At which biaxial strain in the (001) plane does the volume per atom of Li2PbAsN (P4/mmm) come to 16.425 Å³, within 0.020 Å³? This is determined below with MACE-MPA-0 in MACE. The settings considered here are restricted to -1, -0.5, 0, +0.5 and +1 %.

Starting at -0.5 %, the calculation gives 16.180 Å³. It is known that stretching a crystal usually gives it more volume. With the current value too low, the calculation was therefore repeated at 0 %, which yielded 16.297 Å³. A linear estimate from the last two runs places the target near +0.55 %. The closest setting available is +0.5 %, and it yields 16.416 Å³. The required setting is +0.5 %, for which 16.416 Å³ is found.